### Setting the uniaxial stress of V2Al5 (P4/mbm) by strain along [100] under uniaxial stress

The goal is the strain along [100] under uniaxial stress at which V2Al5 (P4/mbm) has a uniaxial stress of -1.071 GPa, to within 0.200 GPa. Each run uses PBEsol in VASP. Only -1, -0.5, +0.5 and +1 % are open to calculation.

A first calculation at -1 % gives -2.289 GPa. The value so far is too low. Since more stretching needs more tensile stress, the next setting is +0.5 %. It gives 1.089 GPa. A straight line through the last two results points to -0.46 %. The nearest setting we can use is -0.5 %. It gives -1.127 GPa. This meets the target, -1.071 GPa, within the tolerance. The search took three runs.

The following table gathers the runs above in the order made.

```
strain (%)	uniaxial stress (GPa)
-1	-2.289
0.5	1.089
-0.5	-1.127
```